Which of 10 crystals of four elements has a formation energy of -1.03 eV/atom, within 0.08 eV/atom? To find out, I calculated the formation energy for one candidate at a time. I used WC in Quantum ESPRESSO.

We begin with known values. The following table gives the volume per atom of each candidate from earlier calculations.

<table>
<tr><th>candidate</th><th>structure</th><th>volume per atom (Å³)</th></tr>
<tr><td>KLiZnS2</td><td>I-4m2</td><td>20.139</td></tr>
<tr><td>NaRePb2O6</td><td>Fm-3m</td><td>13.305</td></tr>
<tr><td>LiMgPtSn</td><td>F-43m</td><td>16.717</td></tr>
<tr><td>MgCdSeS</td><td>P3m1</td><td>25.367</td></tr>
<tr><td>MgPbSeS</td><td>P3m1</td><td>30.102</td></tr>
<tr><td>NaLiZnS2</td><td>I-4m2</td><td>18.548</td></tr>
<tr><td>AlGaAsP</td><td>Pmm2</td><td>21.511</td></tr>
<tr><td>Ba2NaReO6</td><td>Fm-3m</td><td>14.091</td></tr>
<tr><td>Rb2TaNbO6</td><td>Fm-3m</td><td>13.041</td></tr>
<tr><td>Ga2BSbAs2</td><td>P3m1</td><td>21.098</td></tr>
</table>

Among crystals of four elements, a larger volume per atom mostly goes with a higher formation energy. This is known from earlier results. It helps us choose the next candidate.

The search begins with Ba2NaReO6. Its formation energy is -2.37 eV/atom. The result falls short of the target. The next crystal needs a larger volume per atom. AlGaAsP fits this with 21.511 Å³. Its result is -0.43 eV/atom. A straight line through the last two results puts the target at a volume per atom of about 19.216 Å³. Of the remaining candidates, NaLiZnS2 comes nearest, with 18.548 Å³. It gives -1.04 eV/atom. The target is met by NaLiZnS2, with -1.04 eV/atom. It took three runs to get there.